The question was at which pressure the lattice parameter a of TaMoN2 (P-6m2) reached 2.903 Å, within 0.001 Å. We answered it with PBE calculations in GPAW. The available settings were 0, 2, 4 and 6 GPa. No others could be used.

The first run was at 0 GPa. It gave 2.916 Å. The current value was too high. The next step followed from the fact that pressure usually shortens the lattice parameters. We chose 4 GPa. It gave 2.903 Å. That met the tolerance. The search was over after two runs.